Which of 14 crystals of four elements has a mean nearest-neighbour distance of 2.00 Å? A deviation of up to 0.04 Å is accepted. The mean nearest-neighbour distance is computed with PET-OMAD-S in UPET 0.3.1, for one crystal after another.

Each candidate's mean atomic mass is available before the search starts. The values are as follows.

| candidate | structure | mean atomic mass (u) |
|---|---|---|
| Sc2Ge2Te3S2 | Cm | 75.79 |
| AlGa3In2N6 | Cm | 45.82 |
| AlGaIn2Sb4 | P-42m | 101.67 |
| MgSn2SeS2 | I4/mmm | 67.47 |
| Y2AlGa2N5 | I-4m2 | 41.43 |
| NbAlPb2O6 | P4/mmm | 63.03 |
| Al3B3Sb2N4 | Cm | 34.41 |
| Al2InBN4 | Pm | 29.45 |
| CoNiSiGe | P2_1 | 54.59 |
| AlGa2SbP2 | I-4m2 | 58.36 |
| Ta2Nb2BC | P-3m1 | 95.09 |
| Nb2W2Si3Ge | Pmm2 | 88.80 |
| HfVWC2 | R3m | 87.46 |
| GaInBAs3 | P3m1 | 70.02 |

In earlier results for crystals of four elements, the mean atomic mass and the mean nearest-neighbour distance mostly rise together. Candidates with a higher mean atomic mass are therefore expected to have a larger mean nearest-neighbour distance. This guides the choice. The first candidate is Nb2W2Si3Ge. Its mean nearest-neighbour distance comes out as 2.55 Å. Since the value is too high, the next crystal needs a lower mean atomic mass. CoNiSiGe has a mean atomic mass of 54.59 u. Its calculated value is 2.33 Å. The value exceeds the target. A crystal with a lower mean atomic mass is chosen next: Al2InBN4, at 29.45 u. It gives 1.76 Å. From the two latest results, a linear estimate puts the target at a mean atomic mass of 40.04 u. The next candidate is Y2AlGa2N5, whose mean atomic mass is 41.43 u. The calculation gives 2.02 Å. The target of 2.00 Å is met by this crystal. The search stops after four runs.